At which biaxial strain in the (001) plane does the in-plane stress of Ru2SiGe (Pmn2_1) come to -1.92 GPa, within 0.40 GPa? To answer this, PBEsol calculations are run in VASP at several settings. Runs are available only at the following settings: -1, -0.5, +0.5 and +1 %.

The search starts at +0.5 %, where the result is 1.76 GPa. The current result is too high. Since more stretching needs more tensile stress, the next setting is chosen on the side that corrects this, which is -1 %. It gives -3.66 GPa.

From the last two runs, a linear estimate puts the target at about -0.52 %. The run is made at -0.5 %, the nearest available setting, and gives -1.80 GPa. With this result inside the tolerance, the workflow stops, having used three runs in total.